We calculate the uniaxial stress of Zr2HfTiO8 (C222) with PBEsol in the unnamed plane-wave code at several values of the strain along [001] under uniaxial stress, and stop when it reaches 2.170 GPa within 0.200 GPa. We restrict the search to -1.6, -0.8, +0.8 and +1.6 %, since the setup allows runs at these settings only.

At +0.8 %, the first calculation yields 1.009 GPa.

The current value is too low, and more stretching needs more tensile stress. The next run therefore uses +1.6 % and returns 2.035 GPa. The result matches 2.170 GPa within the tolerance, and the search stops after two runs.